### Crystals that contain antimony: picking a crystal with the desired Debye temperature

There are 11 crystals that contain antimony to choose from, and the goal is a Debye temperature of 344.5 K within 7.0 K. Candidates are calculated in turn with PBEsol in VASP.

Here is the volume per atom of each candidate, taken from earlier calculations:

```
candidate            volume per atom (Å³)
GaIn2Sb2As (P3m1)                   30.50
Rb3Sb (P6_3/mmc)                    47.65
Al2In2SbAsP2 (Pmm2)                 25.44
LiIn3Sb2Te2 (P-4m2)                 33.46
AlGa3SbAs3 (Pmm2)                   24.12
Ru3Sb (Pmmn)                        14.81
Ga4Sb2AsP (P-42m)                   24.80
Rb2Mg2SbP (P4mm)                    29.69
GaHgSbS (R3m)                       27.04
NbIn2SbO8 (Cm)                      14.25
Al4Sb3As (P-43m)                    27.63
```

The choice follows a trend seen in earlier results for crystals that contain antimony: those with a larger volume per atom mostly have a lower Debye temperature.

The first candidate is Rb2Mg2SbP, with a Debye temperature of 231.2 K. Too low. The next candidate is Ru3Sb, whose volume per atom is smaller at 14.81 Å³, and it gives 347.6 K. This is close enough to 344.5 K, and the search ends here after two runs.